The target is an electron affinity of 4.39 eV, within 0.03 eV, and the candidates are 12 films with (11-20) faces. Calculations with PBE+D3(BJ) in VASP are run for one candidate after another. Before these calculations, the structures had been relaxed with a different method, r2SCAN.

Before the search begins, the band gap of each candidate is taken from earlier calculations and listed in the table that follows.

\begin{tabular}{lrrr}
\hline
candidate & crystal structure & film & band gap (eV) \\
\hline
InN(11-20) & wurtzite & 3.6 Å & 1.1 \\
MgZnSe2(11-20) & P3m1 & 10.4 Å & 2.3 \\
AlGaInAs3(11-20) & P3m1 & 8.2 Å & 1.2 \\
AlGa2InSb4(11-20) & R3m & 11.0 Å & 0.6 \\
Ga2BAs3(11-20) & P3m1 & 7.7 Å & 0.8 \\
AlInSbP(11-20) & R3m & 10.8 Å & 0.8 \\
KSrCO3F(11-20) & P-6m2 & 13.1 Å & 3.6 \\
GaInAs2(11-20) & R3m & 8.3 Å & 1.0 \\
Hg3TeS2(11-20) & P3m1 & 4.4 Å & 1.3 \\
Al4Sb3As(11-20) & R3m & 8.5 Å & 0.9 \\
Al5SbAs3P(11-20) & R3m & 6.1 Å & 0.2 \\
In5Sb2P3(11-20) & R3m & 6.5 Å & 0.5 \\
\hline
\end{tabular}

In earlier results for films with (11-20) faces, the electron affinity mostly falls as the band gap rises, so that a larger band gap goes with a smaller electron affinity. The candidates are chosen accordingly.

For the first candidate, Al4Sb3As(11-20), the calculation gives 4.10 eV. Since the value is too low, a candidate with a smaller band gap is chosen next. This is In5Sb2P3(11-20), whose band gap is 0.5 eV, and its result is 4.41 eV. This crystal is the one that was looked for, so the search ends here.